The effective hole mass of crystals that contain antimony: a search for a target value

Which crystal should we pick? The candidates are 13 crystals that contain antimony. The goal is an effective hole mass of 0.14 mₑ, within 0.01 mₑ. We compute the effective hole mass of each candidate separately, with LAK in VASP 6.6.1. All structures had already been relaxed with r2SCAN. The calculations here used those structures. From earlier calculations, we have the following values of minimum direct gap.

\begin{tabular}{lrr}
\hline
candidate & structure & minimum direct gap (eV) \\
\hline
Cs2AgSbBr6 & Fm-3m & 2.4 \\
Na2AgSbBr6 & Fm-3m & 2.4 \\
Li2AgSbBr6 & Fm-3m & 2.4 \\
SnSbPS6 & R3 & 1.0 \\
GaAlSb2 & Cm & 0.9 \\
AlGa2Sb2As & Imm2 & 0.8 \\
Ga5SbAs3P & Cm & 1.2 \\
Rb2AgSbBr6 & Fm-3m & 2.4 \\
AlGa4Sb5 & R3m & 0.7 \\
Al3SbAs2 & Cm & 1.5 \\
Al5InSb4As2 & P3m1 & 1.0 \\
B5Sb3As2 & Imm2 & 1.2 \\
AlGaSbAs & Cm & 0.5 \\
\hline
\end{tabular}

Among crystals that contain antimony, a larger minimum direct gap mostly goes with a larger effective hole mass. This guides our choice.

We begin with B5Sb3As2. Its calculated effective hole mass is 0.23 mₑ. Too high, so the next pick has a smaller minimum direct gap. That is AlGa4Sb5, at 0.7 eV, and it comes out at 0.10 mₑ. Fit a straight line to the last two points. The target falls at a minimum direct gap of roughly 0.9 eV. We pick GaAlSb2 (0.9 eV), the nearest one left. We get 0.17 mₑ. A linear estimate from the last two results points to a minimum direct gap near 0.8 eV. The closest remaining candidate is AlGa2Sb2As, with 0.8 eV. Its result is 0.14 mₑ. That is our crystal. In total we made four runs.